### Searching among crystals of space group R3 that contain oxygen for a given shear modulus

Which of the 10 crystals of space group R3 that contain oxygen has a shear modulus of 83.83 GPa, within 2.00 GPa? We calculate the shear modulus of one candidate after another with SevenNet-l3i5 in SevenNet 0.13.0. For reference, the table lists the formation energy of each candidate, taken from earlier calculations.

| candidate | formation energy (eV/atom) |
|---|---|
| LuAl2GaO6 | -2.834 |
| ZrHf3Zn4O12 | -2.603 |
| ScIn3O6 | -2.042 |
| YAlGa2O6 | -2.484 |
| Sc3AlO6 | -3.352 |
| Cd2BiSbO6 | -1.241 |
| ScGa3O6 | -2.225 |
| Li2TaNbO6 | -2.591 |
| Li2NbAsO6 | -1.964 |
| ScAl3O6 | -3.100 |

Among crystals of space group R3 that contain oxygen, a higher formation energy has mostly gone together with a lower shear modulus in earlier results. This trend, which we apply only within crystals of space group R3 that contain oxygen, guides our choice. The search starts with Li2NbAsO6, for which the result is 33.72 GPa. The result is too low, so we pick Sc3AlO6, which has a lower formation energy of -3.352 eV/atom. Its calculation gives 83.72 GPa. This crystal satisfies the target of 83.83 GPa, which ends the search.